Search among crystals that contain sulfur for a target quasiparticle mass enhancement

To find which of 13 crystals that contain sulfur reaches a quasiparticle mass enhancement of 1.20 within 0.02, the quasiparticle mass enhancement is calculated for one candidate after another with PBEsol+DMFT in w2dynamics 1.1.5 on the bands of Quantum ESPRESSO 7.5. Geometries were taken from a prior relaxation with r2SCAN+D3(BJ). DMFT describes the paramagnet at 600 K. Earlier calculations give the maximum lasting d-shell moment of each candidate:

| candidate | structure | max. lasting moment of a d shell (μB) |
|---|---|---|
| TiSeS | P6_3mc | 0.0 |
| NbS2 | Cmcm | 0.3 |
| TaNbS4 | C2/m | 0.2 |
| VWS4 | Cm | 0.3 |
| TiWSe2S2 | P3m1 | 0.1 |
| TiMoSe2S2 | P3m1 | 0.1 |
| VS6N2 | R3 | 0.2 |
| RuS4 | C2/c | 0.1 |
| VP2S6 | R3 | 1.2 |
| VS2 | P6_3/mmc | 0.5 |
| NbSO | Pm | 0.1 |
| TaMoS4 | P-3m1 | 0.0 |
| PdS2 | CdI2 type | 0.0 |

Earlier results for crystals that contain sulfur show that those with a larger maximum lasting d-shell moment mostly have a larger quasiparticle mass enhancement. This guides the choice.

The search starts with TiSeS, which gives 1.09. To bring the value up, TiWSe2S2 is taken next, with a larger maximum lasting d-shell moment of 0.1 μB. It gives 1.08. Against expectation, TiWSe2S2 moved the result away from the target. The maximum lasting d-shell moment is a rough guide only. To bring the value up, TaNbS4 is taken next, with a larger maximum lasting d-shell moment of 0.2 μB. It gives 1.09. Too low. The next choice is NbS2, whose maximum lasting d-shell moment is larger at 0.3 μB. It yields 1.18. This is the crystal sought, and the search ends.